Task for TiO2 (P4_2/mnm): tune the strain along [110] under uniaxial stress until the volume per atom hits 10.613 Å³, within 0.020 Å³. All runs use PBEsol in SIESTA. The only settings we can calculate are 0, +1.5, +3 and +4.5 %.

At 0 % the calculation returns 10.359 Å³.

The current value is too low. Because stretching a crystal usually gives it more volume, the search continues with +1.5 % and gets 10.476 Å³.

From the last two runs a straight line gives roughly +3.3 %. We take +3 % as the nearest setting. Result: 10.600 Å³.

The result falls within the tolerance, and the search ends.